The question here is which of 13 crystals of space group P4/nmm that contain oxygen reaches a mean nearest-neighbour distance of 2.534 Å, give or take 0.020 Å. We calculated the mean nearest-neighbour distance one candidate at a time, using LDA in VASP.

To guide the search, the table shows the known mean atomic mass of each candidate.

| candidate | mean atomic mass (u) |
|---|---|
| ScFeAsO | 48 |
| LiHO | 8 |
| BiClO | 87 |
| CuBiTeO | 104 |
| GeO | 44 |
| NdFeAsO | 73 |
| CaCdO2 | 46 |
| MgCdO2 | 42 |
| PrClO | 64 |
| YFeAsO | 59 |
| LaClO | 63 |
| NdZnSbO | 87 |
| LaFeAsO | 71 |

Earlier results for crystals of space group P4/nmm that contain oxygen show that those with a higher mean atomic mass mostly have a larger mean nearest-neighbour distance. We used this to guide which candidate to try.

First we calculated ScFeAsO: 2.173 Å.

That falls short of the target. Moving to a higher mean atomic mass, we tried NdFeAsO at 73 u, which gives 2.267 Å.

Since this is too low, the next candidate should have a higher mean atomic mass. We chose BiClO (87 u) and got 2.540 Å.

Since this is within the tolerance of the target, we can stop here.